The question addressed here is which thickness of a film with (001) faces brings the minimum direct gap of GeO2 (P4_12_12) to 2.090 eV, to within 0.004 eV, and it is answered by a series of PBE calculations with VASP. Runs are available at 5.5, 7.3, 9.1 and 11 Å and at no other setting.

A first calculation at 11 Å gives a value of 2.026 eV.

The extreme setting used in the first run produced a value that was too low, which leaves only one side of the range open. The run with 9.1 Å follows and gives 2.054 eV.

Moving on in the same direction, as the last step did not go far enough, we calculate at 7.3 Å and obtain 2.090 eV.

Since this falls inside the tolerance, the search ends, after three runs in total.